Which of 9 crystals that contain lead has an effective hole mass of 1.006 mₑ, within 0.030 mₑ? To answer this, GLLB-SC calculations in GPAW were run for one candidate at a time. The geometries came from an earlier relaxation with LDA. Earlier calculations had already given the minimum direct gap for every candidate. These values are shown in the table.

```
candidate          minimum direct gap (eV)
CsPbBr2F (P4/mmm)                     3.02
PbTiO3 (P4mm)                         3.31
TiPbO4 (Cmmm)                         2.62
SnPbO3 (Amm2)                         4.71
MgPbTeSe (P3m1)                       2.21
ZnPbTeSe (P3m1)                       1.65
MgPbSe2 (P3m1)                        2.50
CdPbTeSe (P3m1)                       1.75
HgPbTeSe (P3m1)                       0.71
```

For crystals that contain lead, earlier results indicated that the effective hole mass was mostly larger when the minimum direct gap was larger. Candidates were picked on that basis. For HgPbTeSe, the first candidate, the result was 0.360 mₑ. The result lay below the target. The next candidate, MgPbTeSe, had a larger minimum direct gap (2.21 eV) and gave 0.497 mₑ. Below target, so the search moved to a larger minimum direct gap: PbTiO3 (3.31 eV) gave 0.559 mₑ. Too low. A larger minimum direct gap was sought, and SnPbO3, at 4.71 eV, gave 1.021 mₑ. This crystal met the target, so the search stopped here.